This section follows a search among 9 crystals of space group P31m that contain oxygen for a formation energy of -1.0287 eV/atom, within 0.0500 eV/atom, in which the candidates are calculated one at a time with SevenNet-0 in SevenNet 0.13.0. Earlier calculations provide the volume per atom for every candidate, as collected below.

```
candidate   volume per atom (Å³)
LuY2Bi3O9                 14.634
Lu2YBi3O9                 14.421
Mg3Zn2CdO6                12.988
MgZn5O6                   12.381
MgCd5O6                   16.150
Mg2Zn3CdO6                13.019
MgZn3Cd2O6                13.815
Na2SO                     18.338
Na2SeO                    20.293
```

Earlier results for crystals of space group P31m that contain oxygen show that those with a larger volume per atom mostly have a higher formation energy as well, and this guides the choice among the candidates.

For the first candidate, LuY2Bi3O9, the formation energy is found to be -2.3562 eV/atom. Being too low, this points towards a larger volume per atom. The candidate Na2SeO, with a volume per atom of 20.293 Å³, gives -0.9716 eV/atom. Since the result exceeds the target, we turn to a smaller volume per atom and take Na2SO, with 18.338 Å³, which gives -1.0064 eV/atom. This is the crystal that was sought, and the search ends here.